Our question is this: which biaxial strain in the (0001) plane brings the strain normal to the plane of Ge3C (P3m1) to 0.337 %, to within 0.060 %? To find out, we run calculations with PBE in GPAW 26.7.0. We can only run the calculations at the following settings: -1.6, -0.8, +0.8 and +1.6 %. Values in between are not available.

We start at +1.6 % and get -0.541 %.

The value so far is too low. Since a crystal that is stretched in a plane usually gets thinner across it, the next run uses +0.8 %, and it gives -0.295 %.

The linear estimate from the last two runs is about -1.26 %. The closest setting we can use is -1.6 %, which gives 0.742 %.

If we draw a straight line through the last two results, it hits the target at about -0.66 %. We run the nearest available setting, -0.8 %, and get 0.314 %.

This result is within the tolerance, and we are done after four runs.